**Finding a target density among crystals that contain sodium**

The question is which of 8 crystals that contain sodium has a density of 2.62 g/cm³, within 0.03 g/cm³. The density is calculated for one candidate at a time with PBE+D4 in the unnamed plane-wave code.

For each candidate, the mean atomic mass is known beforehand. These values are listed here.

| candidate | structure | mean atomic mass (u) |
|---|---|---|
| Na2O | P6_3/mmc | 20.7 |
| RbNaH2O2 | Pm | 23.7 |
| CsNaH2O2 | Pm | 31.7 |
| Na2Se | P6_3/mmc | 41.7 |
| NaCuH2O2 | C2 | 20.1 |
| Na2Te | P6_3/mmc | 57.9 |
| Na2S | P6_3/mmc | 26.0 |
| CsRbNa2H4O4 | Cm | 27.7 |

Among crystals that contain sodium, a higher mean atomic mass has mostly been found together with a higher density in earlier results. The choice of the next candidate was guided by this. First, Na2Te is tried, giving 3.52 g/cm³. Too high a value is found, so the search moves to a lower mean atomic mass. For CsNaH2O2, with 31.7 u, 2.77 g/cm³ is obtained. The linear estimate from the last two results is a mean atomic mass of about 26.5 u. The remaining candidate nearest to that is Na2S, at 26.0 u, and it gave 2.14 g/cm³. Following a straight line through the last two results, a mean atomic mass of about 30.3 u should fit. CsRbNa2H4O4, with 27.7 u, is the nearest remaining and gives 2.60 g/cm³. This crystal matches the target of 2.62 g/cm³ within the tolerance and is taken as the result of the search.